# Finding the right pressure for a chosen volume per atom in WMoO6 (Imma)

We look for the pressure that gives WMoO6 (Imma) a volume per atom of 13.94 Å³, within 0.02 Å³. Each run is a PET-OMAD-S calculation in UPET. Runs were possible at a fixed set of settings only. These were 0, 1.5, 3 and 4.5 GPa.

We start at 1.5 GPa. The result is 13.79 Å³.

The current value is too low. Here the physics helps, since pressure lowers the volume per atom. The next setting is therefore 0 GPa. It gives 13.95 Å³.

That meets the target of 13.94 Å³, so the search is over.

An interpolation between the runs puts the exact value of 13.94 Å³ at about 0.09 GPa.